Looking for the biaxial strain in the (100) plane that gives RbN2 (I4/mmm) an in-plane stress of -0.8 GPa (within 0.1 GPa). Using PBEsol in VASP. The available settings are -1.5, -0.75, +0.75 and +1.5 %. Nothing in between can be run.

Started at -0.75 %. Result: -0.4 GPa. Value too high at this point. More stretching needs more tensile stress, so we try -1.5 % next. The run gives -0.8 GPa. This is within the tolerance of the target. The search ends.